# Screening crystals of two elements by volume per atom

The runs below search 9 crystals of two elements for one with a volume per atom of 10.99 Å³, within 0.80 Å³. Candidates are taken in turn, and each is calculated with optB88-vdW in VASP.

The table below gives the mean atomic mass of each candidate, which was already known before the search began.

```
candidate           mean atomic mass (u)
InTe (rock salt)                  121.21
SnO (P4/nmm)                       67.35
PtS2 (CdI2 type)                   86.40
SnS2 (CdI2 type)                   60.94
HgTe (zinc blende)                164.09
GaAs (zinc blende)                 72.32
Al2O3 (R-3)                        20.39
TiSi2 (Fddd)                       34.68
HgSe (zinc blende)                139.78
```

The choice of candidates followed a trend seen in earlier results for crystals of two elements, where a higher mean atomic mass mostly comes with a larger volume per atom.

The search begins with SnS2, and the calculation gives 23.49 Å³.

To bring the value down, the search turns to Al2O3, which has a lower mean atomic mass of 20.39 u. Its result is 9.10 Å³.

From a straight line through the previous two points, the target should correspond to a mean atomic mass of about 25.72 u. The candidate nearest to this is TiSi2, with 34.68 u, which gives 14.35 Å³.

For this search, the expected mean atomic mass lay between 20.39 u and 34.68 u, as indicated by the results so far and by the rule used to choose candidates. Since no untried candidate has a mean atomic mass in that window, the search was ended there. The closest value came from Al2O3, at 9.10 Å³.